A search was made among 12 zirconium vacancies for a defect formation energy of 4.660 eV, within 0.200 eV, with each candidate calculated in turn using PET-OMAD-S in UPET 0.3.1. The table below gives the outward shift of the neighbours of every candidate, as known from previous calculations.

| candidate | crystal structure | defect | mean outward shift of neighbours (Å) |
|---|---|---|---|
| Zr3NbC4 | R-3m | Zr vacancy (site 1 of 2), cell of 31 atoms | 0.071 |
| ZrHfN | Pmn2_1 | Zr vacancy, cell of 23 atoms | 0.132 |
| Zr2WSi2 | P4/mbm | Zr vacancy, cell of 29 atoms | -0.152 |
| Zr2TiN3 | I4/mmm | Zr vacancy, cell of 29 atoms | 0.070 |
| ZrHfTiN3 | Imm2 | Zr vacancy, cell of 29 atoms | 0.052 |
| ZrH | P4_2/mmc | Zr vacancy, cell of 31 atoms | -0.103 |
| Zr4Al3 | P6/mmm | Zr vacancy (8-fold site), cell of 27 atoms | -0.071 |
| ZrNbN2 | P-6m2 | Zr vacancy, cell of 35 atoms | 0.054 |
| Zr2CS | P6_3/mmc | Zr vacancy, cell of 31 atoms | 0.100 |
| Zr2HfTiN4 | P4/mmm | Zr vacancy, cell of 31 atoms | 0.027 |
| Zr | P6/mmm | Zr vacancy (14-fold site), cell of 35 atoms | 0.011 |
| Zr3Ta3Al2C4 | P-3m1 | Zr vacancy (6-fold site), cell of 35 atoms | 0.061 |

For zirconium vacancies, previous results indicated that the outward shift of the neighbours and the defect formation energy mostly rose together, those with a larger outward shift of the neighbours having a higher defect formation energy. This informed the selection.

1. The first candidate was the Zr vacancy in Zr2TiN3, whose defect formation energy came out as 3.670 eV.
2. To raise the result, a candidate with a larger outward shift of the neighbours was selected, namely the Zr vacancy in Zr2CS (0.100 Å). It gave 4.689 eV.

The crystal was therefore the one sought, and the search concluded.